Searching among crystals that contain zinc for a target volume per atom

The question in this part is which of 13 crystals that contain zinc has a volume per atom of 14.8 Å³, within 0.7 Å³, where the volume per atom is calculated for one candidate at a time with r2SCAN in GPAW 26.7.0. The following table gives the mean atomic mass of each candidate, which was known before the search.

```
candidate,structure,mean atomic mass (u)
Na12Zn2SeS7,P3m1,32.3
Zn2Cd,P6/mmm,81.1
Zn3CdSe2S2,Cmm2,66.3
Mg3ZnO4,Cmmm,25.3
ZnCdTe2,P3m1,108.2
ZnSe,zinc blende,72.2
ZnO,wurtzite,40.7
ZnGeO2,Cmmm,42.5
TiZn,CsCl type,56.6
NaZn2,P6/mmm,51.2
Zn6P3I2Br,P31m,68.2
Na6ZnGe2,C2/m,38.7
Sr2ZnP2,I4/mmm,60.5
```

Among crystals that contain zinc, previous results suggest that when the mean atomic mass is higher, the volume per atom is mostly larger too, so this relation was used to select candidates.

Starting with Zn3CdSe2S2, the volume per atom comes out as 22.4 Å³.

The result is too high, which points to a lower mean atomic mass. The next candidate is therefore ZnO, with a mean atomic mass of 40.7 u, and it gives 11.8 Å³.

From a linear estimate based on the last two results, the target lies at a mean atomic mass of about 47.9 u. I therefore chose NaZn2, the nearest remaining candidate with 51.2 u, which gives 18.5 Å³.

Drawing a straight line through the last two results, the target would be reached at a mean atomic mass of about 45.4 u, so the nearest remaining candidate, ZnGeO2 (42.5 u), was calculated next and gives 14.9 Å³.

This is close enough to the target of 14.8 Å³, so this crystal is the one that was sought, found after four runs.